At which biaxial strain in the (001) plane does the strain normal to the plane of BaZrTe6 (Amm2) come to -0.6 %, within 0.2 %? This was determined from PBE+D3(BJ) calculations in VASP 6.6.1. Apart from -3, -1.5, +1.5 and +3 %, no settings are accessible to the runs.

Starting at -1.5 %, the result is 0.7 %. The value so far is too high. Since a crystal that is stretched in a plane usually gets thinner across it, the next run uses +3 %, which gives -1.6 %. The linear estimate based on the last two points is about +1.0 %. Since +1.5 % is the nearest setting that can be used, it was run next and yields -0.7 %. With this, the tolerance is satisfied and the search was stopped.